Among 8 crystals of space group P4_2/mnm that contain oxygen, a crystal with a minimum direct gap of 0.9 eV, within 0.1 eV, was sought. The minimum direct gap was calculated for one candidate at a time with PBE in the unnamed plane-wave code.

The formation energy of each candidate, taken from earlier calculations, is listed below.

```
candidate  formation energy (eV/atom)
TiO2                            -3.02
Ga2MoO6                         -1.78
SnO2                            -1.61
SiO2                            -2.59
In2MoO6                         -1.65
HfO2                            -3.44
Al2MoO6                         -2.46
Ti2Sn3O10                       -2.15
```

The choice of candidates relied on earlier results for crystals of space group P4_2/mnm that contain oxygen, in which the minimum direct gap is mostly smaller where the formation energy is higher.

For SnO2, the first candidate, the calculated minimum direct gap is 0.7 eV.

This is below the target, so a crystal with a lower formation energy was chosen next: In2MoO6, whose formation energy is -1.65 eV/atom. It gives 0.9 eV.

This crystal is the one sought, and the search ends after two runs.